# Crystals that contain tin: matching a target band gap

Target: a band gap of 2.82 eV, within 0.20 eV. The candidates are 10 crystals that contain tin. Their band gap is calculated one by one with GLLB-SC in GPAW. Relaxation of the structures was done first, with PBE. The mean atomic mass of every candidate is already known. It is listed below.

| candidate | mean atomic mass (u) |
|---|---|
| SiGeSn2N4 (Pma2) | 49.3 |
| GeSnSb4Se8 (P1) | 93.6 |
| BaZr2SnO6 (P4/mmm) | 53.4 |
| GeSnSb4Te8 (P1) | 121.4 |
| Zn2SiSnN4 (I-4) | 41.7 |
| Mg4SiGe2SnN8 (P1) | 31.3 |
| GeSn3O8 (C2/m) | 46.4 |
| MgSn2O3 (P2_1/m) | 51.6 |
| Rb2Sn2O3 (R-3m) | 65.2 |
| GeSnS2 (Cm) | 63.9 |

Earlier results cover crystals that contain tin. In them, a smaller band gap usually accompanies a higher mean atomic mass. That trend guides which candidate comes next.

Mg4SiGe2SnN8 is calculated first. Its band gap is 4.28 eV. This lies above the target. The search moves to a higher mean atomic mass. The candidate is BaZr2SnO6 (53.4 u), and it gives 5.25 eV. Against the rule of thumb, BaZr2SnO6 moved the value away from the target. The mean atomic mass does not settle everything. The search carries on. With the value above the target, we moved to Rb2Sn2O3, whose mean atomic mass of 65.2 u is higher, and found 2.67 eV. This crystal is the one sought. The search ends.